The question was which of 12 crystals of space group Pm would give a Debye temperature of 196.56 K, with a tolerance of 10.00 K. Candidates were calculated one after the other with PBE in VASP.

The mean atomic mass of each candidate was already known and is listed below.

```
candidate,mean atomic mass (u)
SrPbS2O6,45
Cs3KAg2As2,100
Al2Ga2Sb3As,79
Al4As3P,45
Al4Sb2AsP,57
Al2GaInN4,37
Al2GaSb2As,74
La2YScO6,51
Al2GaInSb2As2,79
AlIn3As3P,78
MgZnCdHgSe4,90
YGaH2O4,28
```

The choice of the next candidate followed earlier results for crystals of space group Pm, in which a higher mean atomic mass was mostly accompanied by a lower Debye temperature.

The first candidate was Al4Sb2AsP, whose Debye temperature came out at 345.18 K.

Since the value was too high, the next candidate had a higher mean atomic mass. This was Al2Ga2Sb3As, with a mean atomic mass of 79 u, and it gave 279.64 K.

Because the last result was too high, MgZnCdHgSe4, with a higher mean atomic mass of 90 u, was calculated next and gave 197.13 K.

With this result close enough to 196.56 K, the search among the crystals was complete.